Which of 11 crystals that contain hafnium has an elastic constant C11 of 397.08 GPa, to within 9.00 GPa, is determined by calculating one candidate after another with PET-MAD-S 1.6 in UPET.

The following table lists the volume per atom of the candidates as determined in earlier calculations.

| candidate | volume per atom (Å³) |
|---|---|
| Hf2NbMo2C5 (I4/mmm) | 11.29 |
| ZrHfN2 (P4/mmm) | 11.89 |
| HfWSi (P3m1) | 17.73 |
| HfTa2Nb2C5 (R-3m) | 11.41 |
| Hf4TaN5 (I4/mmm) | 11.44 |
| HfRu (CsCl type) | 16.99 |
| HfTaAlC (P-3m1) | 15.28 |
| HfNbC2 (P-6m2) | 11.89 |
| ZrHf2C2N (P3m1) | 12.41 |
| HfPdGe (P4/nmm) | 18.26 |
| HfIr3 (Cu3Au type) | 15.35 |

Candidates were chosen with reference to earlier results for crystals that contain hafnium, which show that a larger volume per atom mostly goes with a lower elastic constant C11.

For Hf2NbMo2C5, the first candidate, the elastic constant C11 is calculated to be 428.25 GPa. A crystal with a larger volume per atom is required because the result lies above the target. ZrHfN2, with a volume per atom of 11.89 Å³, is calculated next and gives 378.44 GPa. This result is too low, so a crystal with a smaller volume per atom is taken next: Hf4TaN5, with a volume per atom of 11.44 Å³. It gives 397.14 GPa. This crystal is thus the one sought, and no further candidates were calculated. In total, three runs were made.